Candidates for a target maximum zone-centre phonon frequency without LO shift among crystals of four elements

Among 10 crystals of four elements, a crystal with a maximum zone-centre phonon frequency without LO shift of 781 cm⁻¹ ± 20 cm⁻¹ is sought. Candidates are calculated one by one with SevenNet-l3i5+D3(BJ) in SevenNet. For each candidate, the volume per atom from earlier calculations is as follows.

| candidate | structure | volume per atom (Å³) |
|---|---|---|
| KZr2AlO6 | Amm2 | 18.344 |
| BaSrZr2O6 | Pmm2 | 14.873 |
| LaScZnO4 | I4mm | 12.532 |
| MgGaInO4 | R3m | 11.833 |
| HfSi4GeN8 | Pm | 11.790 |
| BaZrGe2O7 | Imma | 11.975 |
| RbGaH8N4 | P4/n | 10.267 |
| LaBiTe2O | P4/nmm | 28.256 |
| Al2BiPO8 | P222 | 15.110 |
| Mg3Cd3Se2S4 | Cm | 19.629 |

In earlier results for crystals of four elements, volume per atom and maximum zone-centre phonon frequency without LO shift mostly move in opposite directions, with a larger volume per atom corresponding to a lower maximum zone-centre phonon frequency without LO shift. Candidates are chosen accordingly.

BaSrZr2O6 is taken first. Result: 744 cm⁻¹. The value is below the target. The next candidate, LaScZnO4, has a smaller volume per atom (12.532 Å³) and gives 696 cm⁻¹. Contrary to the rule, LaScZnO4 lies further from the target than the previous candidate, so the volume per atom does not determine the result alone. Since the result falls short of the target, the search turns to BaZrGe2O7, whose volume per atom is smaller, at 11.975 Å³. Its result is 791 cm⁻¹. With a deviation from 781 cm⁻¹ inside the tolerance, this crystal is the one sought.